Adjusting the shear modulus of ScN (rock salt) by varying the share of Sc replaced by Al

The task is to find the share of Sc replaced by Al at which ScN (rock salt) has a shear modulus of 196.63 GPa, allowing a deviation of 3.00 GPa. To do so, we perform calculations with PBEsol in GPAW. The available settings are limited to 0, 25, 50, 75 and 100 %, and the answer must be sought among these.

The first run, at 0 %, gives 169.28 GPa. With the first run at an end of the range and its result too low, the remaining candidates lie on one side. 50 % is run next and gives 179.71 GPa.

The last step went in the right direction but not far enough, so we go further, to 75 %. This gives 196.06 GPa. The result meets the target of 196.63 GPa within the tolerance, and no further runs are needed.

To close this part, the runs are shown once more in a single table, in the order in which they were done.

```
share replaced (%),shear modulus (GPa)
0,169.28
50,179.71
75,196.06
```